We search 8 indium vacancies in crystals that contain copper for a defect formation energy of 2.30 eV, with a tolerance of 0.20 eV, calculating one candidate at a time with r2SCAN in the unnamed plane-wave code. For each candidate the outward shift of the neighbours is known from earlier work, and the values are shown below.

\begin{tabular}{lrrr}
\hline
candidate & crystal structure & defect & mean outward shift of neighbours (Å) \\
\hline
In3Cu8Ag & R3m & In vacancy (next to 1 Ag, 12 Cu and 3 In), cell of 35 atoms & -0.053 \\
In4CuAg & I422 & In vacancy, cell of 23 atoms & -0.055 \\
In5CuSe8 & F-43m & In vacancy (4-fold site), cell of 27 atoms & -0.110 \\
In3Cu8Sn & R3m & In vacancy (next to 12 Cu, 1 In and 3 Sn), cell of 35 atoms & -0.069 \\
GaInCu2O4 & Pmma & In vacancy, cell of 31 atoms & 0.104 \\
ScInCu & P6\_3/mmc & In vacancy, cell of 35 atoms & -0.022 \\
AlIn2Cu3O6 & C2/m & In vacancy, cell of 35 atoms & 0.176 \\
InCu3O2 & R-3m & In vacancy, cell of 23 atoms & -0.066 \\
\hline
\end{tabular}

For indium vacancies in crystals that contain copper, previous calculations suggest that the outward shift of the neighbours and the defect formation energy tend to rise together. We choose the next candidate on that basis.

The search begins with the In vacancy in In3Cu8Ag, for which the result is 1.06 eV.

To bring the value up, we pick a crystal with a larger outward shift of the neighbours: the In vacancy in ScInCu, at -0.022 Å. This gives 2.25 eV.

That is within the tolerance, so the search ends here after two runs.